Which of 11 crystals of space group R3m has a band gap of 0.320 eV, to within 0.050 eV? We calculate the band gap for one candidate at a time, using rVV10 in VASP. Note for beginners: the structures were not relaxed with the same method. That step was done beforehand with PBEsol. The following table gives the mean atomic mass of each candidate. These values are already known.

| candidate | mean atomic mass (u) |
|---|---|
| Al4GaSb5 | 78.65 |
| Al4GaAs5 | 55.23 |
| TiSiC2 | 24.99 |
| TaNbCN | 74.97 |
| TaMoCN | 75.73 |
| Zn3Hg2S5 | 75.76 |
| GaAuTeSe | 118.32 |
| Si3Ge5Sn2 | 68.48 |
| CsRb7O4 | 66.27 |
| Al4GaP5 | 33.25 |
| ZrTaCN | 74.55 |

Among crystals of space group R3m, a higher mean atomic mass has mostly gone with a smaller band gap in earlier results, and this helps us decide what to try next.

We start with TaNbCN, whose band gap comes out as 0.000 eV. Too low. Following the rule of thumb, we move to a lower mean atomic mass and try CsRb7O4 (66.27 u), which gives 0.304 eV. That falls within the tolerance, so the search among the crystals is complete.